Which of 13 crystals with the Heusler structure has a density of 7.88 g/cm³, within 0.40 g/cm³? We calculate the density for one candidate at a time with vdW-DF-C09 in SIESTA.

As a guide, here is the known mean atomic mass of every candidate.

| candidate | mean atomic mass (u) |
|---|---|
| TiInNi2 | 70 |
| TiGaNi2 | 59 |
| TaCo2Sn | 104 |
| YInAu2 | 149 |
| LiMg2Ga | 31 |
| LiMg2Ag | 41 |
| TiZnNi2 | 58 |
| Ta2RuRe | 162 |
| TiMnRh2 | 77 |
| TiAlNi2 | 48 |
| LaMgAg2 | 95 |
| LiMg2Zn | 30 |
| LaInAg2 | 117 |

Earlier results for crystals with the Heusler structure link the two properties: a higher mean atomic mass usually means a higher density. We use this to choose.

First comes TiAlNi2, with a result of 6.37 g/cm³.

The value is too low. Next comes TiGaNi2, whose mean atomic mass is higher, at 59 u. It gives 7.84 g/cm³.

So this crystal is the one. The search took two runs.